Searching crystals that contain nickel for a wanted Debye temperature

The task is to find, among 13 crystals that contain nickel, a crystal whose Debye temperature is 504.7 K within 10.0 K. The calculations use PBE in GPAW 26.7.0. They are done one candidate at a time. The following table lists the volume per atom of the candidates. All values come from earlier calculations.

```
candidate              volume per atom (Å³)
FeNi3 (Cu3Au type)                     11.1
NiPdBi2 (P-3m1)                        21.5
AlNi (R-3m)                            12.6
HfNiGe (half-Heusler)                  16.8
Li6NiCl8 (Fm-3m)                       18.1
NiO (R-3m)                              9.2
NbNiSi (half-Heusler)                  15.2
NiCu2 (fluorite)                       13.9
MnNi3 (Cu3Au type)                     11.3
Cs2NiF6 (Fm-3m)                        20.8
NiCu3 (Cu3Au type)                     11.7
NiCu (P4/mmm)                          11.4
TiNiWMo (F-43m)                        14.7
```

Among crystals that contain nickel, a larger volume per atom mostly goes with a lower Debye temperature. Earlier results show this. It guides which candidate to try next.

1. Starting with Li6NiCl8, we obtain 344.1 K.
2. Too low. The next choice is NiCu2, whose volume per atom is smaller, at 13.9 Å³. Its result is 152.8 K.
3. NiCu2 did not behave as the rule of thumb predicts. Its result is further from the target. The volume per atom is only part of the picture. We are below the target. We pick a crystal with a smaller volume per atom. That is NiO, with 9.2 Å³, and it gives 528.2 K.
4. Too high. The next choice is MnNi3, whose volume per atom is larger, at 11.3 Å³. Its result is 494.4 K.
5. The linear estimate from the last two results is a volume per atom of about 10.7 Å³. Among the remaining candidates, FeNi3 is nearest, with 11.1 Å³. The result is 500.4 K.

That crystal meets the target of 504.7 K. The search ends after five runs.